We search 13 crystals that contain germanium for a band gap of 1.42 eV within 0.20 eV, running mBJ in VASP 6.6.1 on one candidate after another. These calculations use structures previously relaxed with r2SCAN.

The following table gives the mean atomic mass of every candidate.

| candidate | structure | mean atomic mass (u) |
|---|---|---|
| Ge3Se4O2 | P1 | 62.86 |
| Al2SiGeO7 | Cm | 24.24 |
| LuGe3H3O6 | R3m | 37.84 |
| MnGeO3 | R-3 | 35.11 |
| Hf2GeSnO8 | Cmmm | 56.36 |
| TiHg4GeSe8 | C2 | 111.04 |
| NaGeI3 | R3m | 95.26 |
| ZnCu2GeSe4 | I-42m | 72.62 |
| ScGe3H3O6 | R3m | 27.84 |
| MgGe2SnN4 | Cm | 43.04 |
| GeC2O6 | C222 | 21.41 |
| Si3Ge3N8 | Pm | 29.59 |
| Cs2GePbO4 | C2 | 76.21 |

For crystals that contain germanium, earlier results link a higher mean atomic mass to a smaller band gap in most cases, and the search follows this trend.

We start with MnGeO3, which gives 3.12 eV. To bring the value down, we pick a crystal with a higher mean atomic mass, Ge3Se4O2 at 62.86 u. It gives 2.15 eV. Fitting a straight line to the last two points gives a mean atomic mass of roughly 83.74 u. Of the remaining crystals, Cs2GePbO4 comes closest at 76.21 u. It yields 3.58 eV. Cs2GePbO4 breaks the rule of thumb and moves the value away from the target. Other factors besides mean atomic mass clearly matter, so the search proceeds. To bring the value down, we pick a crystal with a higher mean atomic mass, TiHg4GeSe8 at 111.04 u. It gives 1.33 eV. The result lies within the tolerance, so this is the crystal we look for, found after four runs.